### Finding the biaxial strain in the (100) plane that gives WP2 (Cmc2_1) the wanted strain normal to the plane

At what biaxial strain in the (100) plane does the strain normal to the plane of WP2 (Cmc2_1) come to 0.6 % (within 0.1 %)? To find out, we ran r2SCAN calculations in the unnamed plane-wave code. Only a fixed set of settings is available for runs, namely -2, -1, +1 and +2 %.

At +1 %, the first calculation gives -0.6 %.

We know that a crystal that is stretched in a plane usually gets thinner across it. With the current value too low, that points toward -1 %, which comes out at 0.7 %. With that, the result is inside the tolerance and no further runs are needed.